We are looking for a change in volume per atom of 1.496 %, within 0.070 %, among 13 oxygen-doped crystals. The change in volume per atom is calculated for one crystal at a time, with PBE in Quantum ESPRESSO 7.5. For each candidate, the distance to the site's neighbours is known from earlier calculations and is shown in the table.

| candidate | crystal structure | defect | mean distance to neighbours (Å) |
|---|---|---|---|
| ZrTi3N4 | Cmmm | O-doped, cell of 32 atoms | 2.27 |
| C | diamond | O-doped, cell of 54 atoms | 1.73 |
| HfCrCN | Cm | O-doped, cell of 32 atoms | 2.30 |
| Si2GeN4 | Pm | O-doped, cell of 28 atoms | 1.89 |
| V3CN2 | P-3m1 | O-doped, cell of 24 atoms | 2.20 |
| CaF2 | fluorite | O-doped, cell of 24 atoms | 2.40 |
| GaN | zinc blende | O-doped, cell of 32 atoms | 2.06 |
| AsH4F | P6_3mc | O-doped, cell of 36 atoms | 0.98 |
| Sc3In2N5 | C2/m | O-doped, cell of 30 atoms | 2.36 |
| ZrC | rock salt | O-doped, cell of 32 atoms | 2.40 |
| TaNb3C2 | P3m1 | O-doped, cell of 24 atoms | 2.23 |
| Si3N4 | I-43d | O-doped, cell of 28 atoms | 1.84 |
| TaMoN | P4/nmm | O-doped, cell of 24 atoms | 2.27 |

This trend holds for oxygen-doped crystals in earlier results: a larger distance to the site's neighbours mostly comes with a smaller change in volume per atom. It helps us decide which candidate to try.

Our first calculation is for O-doped CaF2, and it gives a change in volume per atom of 0.585 %. This is too low, so a crystal with a smaller distance to the site's neighbours is chosen next: O-doped Si3N4, with a distance to the site's neighbours of 1.84 Å. It gives 0.917 %. Being below the target, the result points to a smaller distance to the site's neighbours. For O-doped C (distance to the site's neighbours 1.73 Å), the calculation gave 1.366 %. Since the result is too low, O-doped AsH4F comes next. Its distance to the site's neighbours of 0.98 Å is smaller. The calculation gives 1.479 %. That matches the target of 1.496 %, so the search ends with this crystal.